**A search over the biaxial strain in the (001) plane for a target effective electron mass of Ba2SrTi3O9 (Cm)**

The task is to find the biaxial strain in the (001) plane that brings the effective electron mass of Ba2SrTi3O9 (Cm) to 0.945 mₑ, within 0.010 mₑ. Each run is a calculation with r2SCAN in VASP. Runs are possible at -1, -0.5, 0, +0.5 and +1 %, and at no other setting.

At 0 %, the starting point, the value is 0.911 mₑ. The value is below the target. The direction to move is not yet known, so we try +0.5 %. The result is 0.948 mₑ. The run at +0.5 % gives 0.948 mₑ, which meets the target of 0.945 mₑ. This required two runs. An interpolation between the runs places the exact value of 0.945 mₑ at about +0.459 %.